Goal: find, among 14 films with (11-20) faces, a crystal whose surface energy is 0.88 J/m² within 0.04 J/m². Calculations use SevenNet-0 in SevenNet 0.13.0, one candidate at a time. Previous calculations give these mean nearest-neighbour distances for the candidates.

```
candidate,crystal structure,film,mean nearest-neighbour distance (Å)
MgSiN2(11-20),P3m1,9.3 Å,1.777
ZnInNiSb(11-20),P3m1,4.2 Å,2.514
AlBiO3(11-20),R3c,10.8 Å,1.939
CsGeBr3(11-20),R3m,4.0 Å,2.778
CdHgSeS(11-20),R3m,6.5 Å,2.557
Mg3P2(11-20),P-3m1,10.3 Å,2.560
LiScTe2(11-20),R3m,9.2 Å,2.796
AlGa2SbAs2(11-20),P3m1,8.3 Å,2.486
NaCrSe2(11-20),R-3m,3.7 Å,2.556
TiB2(11-20),P6/mmm,9.1 Å,1.931
MgSnSb2(11-20),R3m,6.9 Å,2.798
B2PN(11-20),R3m,8.7 Å,1.634
CoAgSi4(11-20),R-3m,7.6 Å,2.291
ZnCd2HgO4(11-20),P3m1,6.9 Å,2.062
```

Guiding the choice: in earlier results for films with (11-20) faces, those with a larger mean nearest-neighbour distance mostly had a lower surface energy. CoAgSi4(11-20) is calculated first and gives 0.74 J/m². Too low. Next is ZnCd2HgO4(11-20), which has a smaller mean nearest-neighbour distance (2.062 Å), giving 0.43 J/m². Moving on, since the result for ZnCd2HgO4(11-20) went away from the target and does not fit the tendency. The mean nearest-neighbour distance does not settle everything. With the value too low, MgSiN2(11-20) comes next for its smaller mean nearest-neighbour distance of 1.777 Å, and it gives 0.88 J/m². This is the crystal we were looking for, so the search stops here.